We looked for the thickness of a film with (11-20) faces at which MgCdSeS (P3m1) has a minimum direct gap of 2.784 eV, to within 0.020 eV, using r2SCAN in VASP. Calculations could be set up at 6.2, 8.3, 10.4 and 12.5 Å and at no other settings.

The first run, at 8.3 Å, gave 2.656 eV.

The value fell short of the target. To find the direction, we added a run at 12.5 Å and obtained 2.385 eV.

The step had gone in the wrong direction, so we tried 6.2 Å on the other side. The result was 2.771 eV.

With that, the target was met and the search was closed.